Finding the share of Hf replaced by Al that gives HfB2 (P6/mmm) the wanted volume per atom

Problem: at which share of Hf replaced by Al does the volume per atom of HfB2 (P6/mmm) reach 9.7 Å³, to within 0.1 Å³? We answer this with PBEsol calculations in VASP. Keep in mind that calculations are available only at 0, 25, 50, 75 and 100 %, so the answer has to be one of these settings.

A first run at 75 % gives 8.8 Å³. This is too low, and one run does not tell us which way to go. A second run at 25 % gives 9.4 Å³. A straight line through the last two runs reaches the target at about 0 %. The nearest available setting is 0 %, which gives 9.7 Å³. That is close enough to the target of 9.7 Å³, and the search ends after three runs.

The following table gathers every run from the steps above, in the order they were made.

| share replaced (%) | volume per atom (Å³) |
|---|---|
| 75 | 8.8 |
| 25 | 9.4 |
| 0 | 9.7 |